The task is to pick, from 14 crystals that contain sulfur, a crystal whose band gap is 2.16 eV, give or take 0.10 eV. Each candidate is calculated in turn with PBE, using Quantum ESPRESSO 7.5.

Before we begin, it helps to look at the formation energy of each candidate. The values come from earlier calculations and are shown below.

| candidate | structure | formation energy (eV/atom) |
|---|---|---|
| Rb2S3 | Cmc2_1 | −0.8069 |
| SnPbTeS | R3m | −0.3966 |
| Mg5SeS4 | R3m | −1.3876 |
| Ba3Se2S | P-6m2 | −2.0301 |
| Cd3HgSe2S2 | Cm | −0.5092 |
| Rb4MoSe3S | R3m | −0.8358 |
| Zn7HgS8 | P3m1 | −0.7161 |
| Mg5Cd3Se3S5 | Cm | −1.0868 |
| ZnCd4HgS6 | Cm | −0.5747 |
| Pd4Te7S | R3 | −0.2250 |
| SrFeSO | Pmmm | −1.3061 |
| Sr2SBr2 | Ibam | −2.0990 |
| Ge3SnSe3S | R3m | −0.2617 |
| ZrTiS4 | P-4m2 | −1.1353 |

Among crystals that contain sulfur, a higher formation energy mostly goes together with a smaller band gap, as earlier results show. This gives us a useful hint for choosing the next candidate.

1. The first candidate is Rb2S3. Its band gap comes out as 1.30 eV.
2. Since the value is too low, a crystal with a lower formation energy is chosen next. This is SrFeSO, with −1.3061 eV/atom, and it gives 0.00 eV.
3. The result for SrFeSO does not follow the rule of thumb and moves away from the target. So we should not rely on the formation energy alone. The search continues. Since the value is too low, a crystal with a lower formation energy is chosen next. This is Sr2SBr2, with −2.0990 eV/atom, and it gives 3.05 eV.
4. If we draw a straight line through the last two results, it reaches the target at a formation energy of roughly −1.8676 eV/atom. The closest remaining candidate is Ba3Se2S (−2.0301 eV/atom), which gives 2.13 eV.

This falls within the tolerance, so the search is complete after four runs, and this crystal is our answer.